# A screen of crystals of the NiAs type by minimum optical phonon frequency

The task is to find, among 11 crystals of the NiAs type, one with a minimum optical phonon frequency of 65 cm⁻¹, to within 4 cm⁻¹. Each candidate is calculated separately with PET-MAD-S 1.6 in UPET 0.3.1. Values of the mean nearest-neighbour distance for all candidates, known from earlier calculations, are given here.

| candidate | mean nearest-neighbour distance (Å) |
|---|---|
| RhSn | 2.6760 |
| PtGe | 2.5932 |
| MoN | 2.1696 |
| NbSe | 2.6475 |
| PdSe | 2.6502 |
| NbC | 2.2569 |
| PdTe | 2.8156 |
| PdS | 2.5388 |
| ThBi | 3.2841 |
| ZrN | 2.2938 |
| TiAs | 2.6059 |

Within crystals of the NiAs type, the minimum optical phonon frequency has mostly been lower where the mean nearest-neighbour distance is larger, according to earlier results. This rule, limited to crystals of the NiAs type, steers the choice of candidates. The first calculation, for NbC, gives a minimum optical phonon frequency of 162 cm⁻¹. Because this is too high, we try PdTe, which has a larger mean nearest-neighbour distance (2.8156 Å), and obtain 62 cm⁻¹. This is close enough to 65 cm⁻¹, so this crystal is the answer to the search.